I have 12 crystals with the fluorite structure to choose from and want one with a density of 2.67 g/cm³, within 0.40 g/cm³. The density is calculated with PBE in VASP, candidate by candidate. As a guide, here is the known mean atomic mass of each candidate.

| candidate | mean atomic mass (u) |
|---|---|
| CsCu2 | 86.67 |
| HfB2 | 66.70 |
| PdPt2 | 165.53 |
| HfN2 | 68.83 |
| GaH2 | 23.91 |
| MoAs2 | 81.93 |
| VCd2 | 91.92 |
| AlPt2 | 139.05 |
| AsTe2 | 110.04 |
| WSe2 | 113.93 |
| NiN2 | 28.90 |
| TiBe2 | 21.96 |

For crystals with the fluorite structure, earlier results suggest that the density is mostly higher where the mean atomic mass is higher. I let this guide the search.

I begin the search with AsTe2 and obtain a density of 6.12 g/cm³.

Too high, so the next candidate should have a lower mean atomic mass. I pick HfN2, with 68.83 u, which gives 9.88 g/cm³.

The result for HfN2 moved away from the target, against the rule of thumb, so the mean atomic mass is not all that counts. I carry on with the search. To bring the value down, I go to a crystal with a lower mean atomic mass: TiBe2 (21.96 u). It gives 2.59 g/cm³.

With this crystal I have found the one with 2.67 g/cm³, after three runs in all.